The task is to determine the pressure that brings the band gap of K2Se (antifluorite) to 2.303 eV ± 0.010 eV, by calculations with PBEsol in ABINIT 10.8.3. Calculations are available only at 0, 1, 2 and 3 GPa.

The first run, at 0 GPa, gives 2.111 eV. A value too low at the extreme setting leaves settings on one side only. Of these, 1 GPa comes next. Its result is 2.217 eV. The last two runs, joined by a straight line, meet the target near 1.8 GPa. Of the available settings, 2 GPa is closest. It gives 2.305 eV. The target was 2.303 eV. This result is within the tolerance, so no further run is needed.